### Crystals of space group P31m screened for a target band gap

Which of 8 crystals of space group P31m has a band gap of 1.587 eV, within 0.050 eV? To answer this, the band gap was calculated for one candidate at a time with RPBE in SIESTA. For every crystal, the structure entering these calculations had first been relaxed with PBEsol. Each candidate's mean atomic mass, known before the search, is shown below.

| candidate | mean atomic mass (u) |
|---|---|
| AlGa3In2As6 | 76 |
| Ga5InAs6 | 76 |
| AlIn5N6 | 57 |
| Al5InN6 | 28 |
| Ga5InN6 | 46 |
| Na6S5O | 26 |
| Ga5SbAs6 | 77 |
| AlGa5As6 | 69 |

The choice of candidates was guided by earlier results for crystals of space group P31m, in which those with a higher mean atomic mass mostly show a smaller band gap.

The first candidate is Ga5SbAs6, with a calculated band gap of 0.000 eV. Below target. Next is Ga5InN6, chosen for its lower mean atomic mass (46 u), with the result 1.599 eV. The search thus ends with this crystal, which meets the target within the tolerance.